Calculations with MACE-MPA-0 in MACE are made for one candidate after another, to find which of 10 crystals of space group Cmcm has a Debye temperature of 250 K within 20 K.

From earlier calculations, the candidates have the following values of volume per atom.

```
candidate  volume per atom (Å³)
ThAu                     26.432
CsCaI3                   46.057
Al3Sb2As                 21.720
Na2TeO4                  16.157
ZrHfAl6                  17.031
Al2SnO5                  11.284
BaMgSO                   20.977
MgZr2O5                  14.051
MgSeO4                   12.819
BaCaZr2O6                14.494
```

Among crystals of space group Cmcm, a larger volume per atom has in earlier results mostly gone with a lower Debye temperature. The search makes use of this.

1. The search begins with Al2SnO5. Its Debye temperature is calculated as 611 K.
2. The value lies above the target. The next candidate has a larger volume per atom: ThAu, at 26.432 Å³, which gives 121 K.
3. From a straight line through the last two points, a volume per atom of about 22.444 Å³ is expected to meet the target. Al3Sb2As comes closest at 21.720 Å³ and gives 237 K.

The crystal therefore meets the requirement, and the search stops after three runs.